We want to find the pressure at which La2O3 (P-3m1) has a lattice parameter a of 3.900 Å, to within 0.002 Å, using r2SCAN calculations in VASP. Calculations are available only at the following settings: 0, 2, 4, 6 and 8 GPa.

We begin at 8 GPa and obtain 3.892 Å. With the result too low, we can rely on a simple physical fact: pressure usually shortens the lattice parameters. The setting that this suggests next is 6 GPa, and it gives 3.900 Å. That is close enough to the target of 3.900 Å, and the search stops.